Searching among films that contain iron for a target net spin moment per atom

Among 10 films that contain iron, we look for a net spin moment per atom of 0.53 μB, within 0.07 μB, by computing one candidate at a time with WC in GPAW 26.7.0. The geometries stem from an earlier relaxation at the PBE level. The table below gives the density of states near the Fermi level of every candidate from earlier calculations.

```
candidate       crystal structure                     film  DOS within 0.2 eV of the Fermi level (states/eV per atom)
FeNiCu3(001)                    –  11 Å, Fe at the surface                                                        0.7
Fe2Sb3As(010)                   –  13 Å, As at the surface                                                        0.7
Fe2TeSe(11-20)              P-6m2                    8.0 Å                                                        1.5
Mn2Fe3(001)                     –   7 Å, Mn at the surface                                                        1.0
Fe3Co2(001)                     –   7 Å, Co at the surface                                                        1.0
Fe3Ni(111)             Cu3Au type                    8.3 Å                                                        1.2
FeNi(101)                       –   8 Å, Fe at the surface                                                        0.9
Fe2O3(0001)                  R-3c                    8.9 Å                                                        1.0
FeNi2Ru(101)                    –   8 Å, Ru at the surface                                                        1.2
FeSb2(010)                   Pnnm                    9.8 Å                                                        0.8
```

Earlier results for films that contain iron show that those with a higher density of states near the Fermi level mostly have a larger net spin moment per atom, and this guides the choice of candidates.

The first candidate is Fe2O3(0001), whose net spin moment per atom comes out at 1.12 μB. Since the result is too high, the next candidate has a lower density of states near the Fermi level. FeSb2(010) (0.8 states/eV per atom) gives 0.50 μB. This crystal is therefore the one we look for, and the search ends.